### Adjusting biaxial strain in the (11-20) plane to reach a set mean nearest-neighbour distance for In6SbAs5 (P3m1)

This section looks for the biaxial strain in the (11-20) plane at which the mean nearest-neighbour distance of In6SbAs5 (P3m1) is 2.6694 Å, within 0.0030 Å. All runs use PET-OMat-S in UPET 0.3.1. The accessible settings are limited to -4.5, -3, -1.5 and 0 %, and no intermediate values can be run.

At −3 %, the first run gives 2.6465 Å. So far the result is too low, and stretching a crystal usually moves its atoms apart. This points to 0 % as the next setting, which yields 2.6922 Å.

Using a straight line through the last two runs, the estimate is about −1.5 %. The nearest setting, −1.5 %, yields 2.6683 Å. This meets the target of 2.6694 Å within the tolerance, and no further runs are needed after three runs.